## Selecting among crystals that contain indium by their effective electron masses

I ask which of 10 crystals that contain indium has an effective electron mass of 0.12 mₑ, within 0.01 mₑ, and calculate the effective electron mass one candidate at a time with LDA in SIESTA. Before these calculations, I relaxed the crystal structures with a different method, r2SCAN. From earlier calculations, I have the following values of band gap for the candidates.

```
candidate      structure  band gap (eV)
Ga4In4AsP7            Pm           0.77
ScInO3          P6_3/mmc           2.06
YSc2InN4            C2/m           0.81
ScAl4GaIn2O12         P1           2.32
YSc2AlInN5          Imm2           0.64
NaIn2AgSe4           I-4           0.57
InAlN2            Pna2_1           1.75
Y2AlIn3N6             Cm           0.50
AlGa2InO6             Cm           2.01
Al3InO6               Cm           3.14
```

In earlier results for crystals that contain indium, candidates with a larger band gap mostly showed a larger effective electron mass. I choose the next candidate accordingly.

I start with Y2AlIn3N6, whose effective electron mass comes out as 0.09 mₑ. With the result below the target, I move to YSc2AlInN5, whose band gap of 0.64 eV is larger. The calculation gives 0.30 mₑ. Too high. A crystal with a smaller band gap comes next, namely NaIn2AgSe4 at 0.57 eV, which gives 0.10 mₑ. I stopped the search once no untried candidate remained with band gap between 0.57 eV and 0.64 eV, the range implied by my results and by the search rule. In total I made three runs. The closest I came was NaIn2AgSe4's 0.10 mₑ.